Question for this entry: which of the 15 crystals of space group Pmm2 reaches a minimum optical phonon frequency of 36 cm⁻¹ (within 6 cm⁻¹)? Each candidate gets its own r2SCAN calculation in VASP. I collected the bulk modulus of the candidates from earlier calculations:

| candidate | bulk modulus (GPa) |
|---|---|
| AlInAsP | 72.80 |
| TiMoN2 | 333.84 |
| LuZrHf2 | 88.70 |
| AlGaPN | 127.56 |
| Cd4Te3S | 44.30 |
| Hg4Te3S | 42.84 |
| Ag3Sb | 80.59 |
| Hg4TeSe3 | 47.01 |
| AlInBiP | 55.70 |
| GaInAsP | 70.99 |
| Al4SbAs2P | 73.26 |
| Al4As3P | 80.06 |
| Ga4SbAs3 | 67.39 |
| Mg3AsP | 53.59 |
| YZrHf2 | 82.80 |

I go by a trend among crystals of space group Pmm2: a higher bulk modulus usually comes with a higher minimum optical phonon frequency.

First run: Ga4SbAs3, with a minimum optical phonon frequency of 59 cm⁻¹.

The result is above the target, so I picked Hg4Te3S, with a lower bulk modulus of 42.84 GPa. Result: 11 cm⁻¹.

The last two results point, along a straight line, to a bulk modulus near 55.63 GPa. I ran AlInBiP, whose bulk modulus is 55.70 GPa, and got 55 cm⁻¹.

Above target. Next candidate: Cd4Te3S, bulk modulus 44.30 GPa, which is lower. It gives 33 cm⁻¹.

Close enough to 36 cm⁻¹. This is the one.